A crystal with the target transverse speed of sound among crystals that contain aluminium

I looked for a crystal among 12 crystals that contain aluminium with a transverse speed of sound of 4.77 km/s, within 0.10 km/s, calculating the transverse speed of sound for one candidate at a time with PET-MAD-S 1.6 in UPET 0.3.1.

From earlier calculations, I have the following values of volume per atom for the candidates.

| candidate | structure | volume per atom (Å³) |
|---|---|---|
| Al3GaSb2As2 | P3m1 | 26.088 |
| YAlN2 | P3m1 | 14.322 |
| ZrHfAl4 | F-43m | 17.169 |
| AlGa2N3 | I-4m2 | 11.058 |
| Al3GaSb4 | P-43m | 29.417 |
| Al4CuPt | P4/mmm | 16.661 |
| Al3Ga4InSb8 | R3m | 29.884 |
| Al2InBi2As | Cm | 30.597 |
| YSc3Al2N6 | Pm | 11.565 |
| Al5Sb3As2 | R3m | 26.828 |
| AlB2P3 | I-4m2 | 14.248 |
| Hf3AlC | Cmcm | 17.233 |

I picked the next candidate using a trend seen in earlier results for crystals that contain aluminium, where those with a larger volume per atom mostly have a lower transverse speed of sound. For the first candidate, Hf3AlC, the calculation gives 2.81 km/s. Since the result falls short of the target, the next candidate has a smaller volume per atom. I took AlGa2N3 (11.058 Å³) and obtained 4.75 km/s. With this result, the crystal meets the target value 4.77 km/s, and no further candidates were needed.